Using PBEsol in GPAW, we calculate the gap between filled and empty levels of 9 selenium-doped crystals that contain tellurium one at a time until one lies within 0.030 eV of 0.369 eV. Earlier calculations give the change in volume per atom for every candidate. These values are collected in the following table.

| candidate | crystal structure | defect | change in volume (%) |
|---|---|---|---|
| SnTe | rock salt | Se-doped, cell of 32 atoms | -0.951 |
| InTe | I4/mcm | Se-doped, cell of 32 atoms | -0.847 |
| GaCuTe2 | I-42d | Se-doped, cell of 32 atoms | -1.225 |
| Cu3TeS3Cl | R3m | Se-doped, cell of 32 atoms | 0.133 |
| GeTe | R3m | Se-doped, cell of 32 atoms | -0.799 |
| Sn2TeS | R-3m | Se-doped, cell of 28 atoms | 0.774 |
| Pb2TeS | R-3m | Se-doped, cell of 28 atoms | 0.722 |
| ZnCdTe2 | P3m1 | Se-doped, cell of 36 atoms | -1.091 |
| BeTe | zinc blende | Se-doped, cell of 32 atoms | -1.526 |

The search is guided by earlier results for selenium-doped crystals that contain tellurium: where the change in volume per atom is larger, the gap between filled and empty levels is mostly smaller.

1. First we calculate Se-doped Sn2TeS: the gap between filled and empty levels is 0.000 eV.
2. Since the value is below the target, the next choice is Se-doped Cu3TeS3Cl, whose change in volume per atom is smaller at 0.133 %. The result is 0.000 eV.
3. The result falls short of the target. We pick a crystal with a smaller change in volume per atom, Se-doped GeTe at -0.799 %, and obtain 0.362 eV.

The result matches the target of 0.369 eV, so this is the crystal sought. The search ends after three runs.